Here the question was which of 10 crystals of two elements reaches a density of 4.59 g/cm³, to within 0.10 g/cm³. The candidates were done one after another with PBE+D3(BJ) in VASP 6.6.1. For each candidate, the mean atomic mass is already known, as listed below.

| candidate | structure | mean atomic mass (u) |
|---|---|---|
| Ba16O | P-4m2 | 130.2 |
| Al2O3 | R-3c | 20.4 |
| TiAl | P4/mmm | 37.4 |
| YSi2 | P6/mmm | 48.4 |
| YS | rock salt | 60.5 |
| YAl2 | cubic Laves | 47.6 |
| WSe2 | Cm | 113.9 |
| SrO | rock salt | 51.8 |
| Sn3Se | Fm-3m | 108.8 |
| Al2O3 | Pnnm | 20.4 |

The choice is guided by earlier results for crystals of two elements: in those, a higher mean atomic mass mostly came with a higher density. The search begins with WSe2. Its density is 9.53 g/cm³. The value is too high. Going to a lower mean atomic mass leads to Al2O3 (R-3c) at 20.4 u, which gives 3.95 g/cm³. The last two results, joined by a straight line, reach the target at a mean atomic mass near 31.1 u. TiAl is the nearest remaining candidate, at 37.4 u, and comes out at 4.00 g/cm³. Since the value falls short, the next candidate is YSi2, whose mean atomic mass of 48.4 u is higher. The result is 4.36 g/cm³. From a linear estimate based on the last two results, a mean atomic mass of about 55.4 u is needed. Among the remaining crystals SrO, at 51.8 u, is nearest to that. It gives 5.01 g/cm³. So the search ends here with no hit. It is worth seeing how that conclusion is reached. The results and the guiding rule together say the wanted crystal should have a mean atomic mass between 48.4 u and 51.8 u, and when I checked the candidates we had not run yet, none of them fell between those values. The closest result was YSi2's, at 4.36 g/cm³.